For YScIn2N4 (Pmm2) we ask which strain along [100] under uniaxial stress gives a minimum direct gap of 1.42 eV within 0.01 eV. The answer comes from a series of PBE calculations carried out in VASP. Our choice is restricted to -0.8, 0, +0.8 and +1.6 %, because these are the only settings at which a run can be done.

We start at 0 % and obtain 1.37 eV. The value is below the target, but one run does not show the direction. So we try -0.8 %, which gives 1.41 eV. This is close enough to 1.42 eV, so the search is complete after two runs.